Calculations with SevenNet-0 (SevenNet) were run on one candidate after the other to find which of 10 crystals that contain lanthanum has a maximum zone-centre phonon frequency without LO shift of 560 cm⁻¹, with a tolerance of 20 cm⁻¹. Each candidate's mean nearest-neighbour distance has been obtained in earlier calculations. The values are summarised in the following table.

```
candidate            mean nearest-neighbour distance (Å)
LaMgInO4 (I4mm)                                     2.03
KLaZr2O6 (Pmm2)                                     2.20
La2Ti3PdO10 (I-4m2)                                 2.01
LaScTiSnO6 (F-43m)                                  2.14
La2PdPtBi2 (R3m)                                    3.00
SrLaInO4 (I4mm)                                     2.19
LaLuMgO4 (I4mm)                                     2.05
LaNi2SiGe (I4mm)                                    2.52
LaAl3Ag (I4mm)                                      2.73
La2SnPbO6 (R-3)                                     2.21
```

In earlier results for crystals that contain lanthanum, a larger mean nearest-neighbour distance usually came with a lower maximum zone-centre phonon frequency without LO shift. Candidates were selected with this in mind.

First in line is La2PdPtBi2, yielding 111 cm⁻¹. Below target. Next is LaNi2SiGe, chosen for its smaller mean nearest-neighbour distance (2.52 Å), with the result 304 cm⁻¹. Since the value is below the target, the next choice is LaScTiSnO6, whose mean nearest-neighbour distance is smaller at 2.14 Å. The result is 817 cm⁻¹. As the value is above the target, La2SnPbO6 is chosen next for its larger mean nearest-neighbour distance of 2.21 Å, and it gives 567 cm⁻¹. This matches 560 cm⁻¹ within the tolerance, and the search ends with this crystal.